For 11 crystals that contain molybdenum, the aim was to find one with a minimum direct gap of 1.6 eV, within 0.1 eV. The minimum direct gap was obtained one candidate at a time, with LDA in SIESTA. All structures used here had first been relaxed with PBE+D3(BJ). The candidates are listed below together with their mean atomic mass, known from before.

| candidate | structure | mean atomic mass (u) |
|---|---|---|
| W2MoSe2S4 | P3m1 | 83 |
| WMo3Se3S5 | Pm | 72 |
| Mo2Se3S | P3m1 | 77 |
| Mo2SeS3 | P3m1 | 61 |
| WMo3Se8 | Imm2 | 92 |
| MoSeS | P6_3mc | 69 |
| Mo2SeS3 | Pmm2 | 61 |
| Mo4Te2Se3S3 | Pm | 81 |
| MoSeS | P-3m1 | 69 |
| ZrMo2O8 | P-3m1 | 37 |
| W3MoSe4S4 | P3m1 | 91 |

The candidates were chosen with the help of earlier results for crystals that contain molybdenum, in which a higher mean atomic mass mostly goes together with a smaller minimum direct gap. First, W2MoSe2S4 was calculated, with a result of 1.4 eV. Too low a result was obtained, and the next candidate, Mo2Se3S, was picked for its lower mean atomic mass of 77 u. Its result is 1.3 eV. The result for Mo2Se3S moved away from the target, against the rule of thumb, so the mean atomic mass is not all that counts. The search was continued. To bring the result up, MoSeS (P6_3mc) was taken next, as its mean atomic mass of 69 u is lower. It gave 1.6 eV. With this value the target of 1.6 eV is reached within the tolerance, and this crystal was taken as the answer after three runs.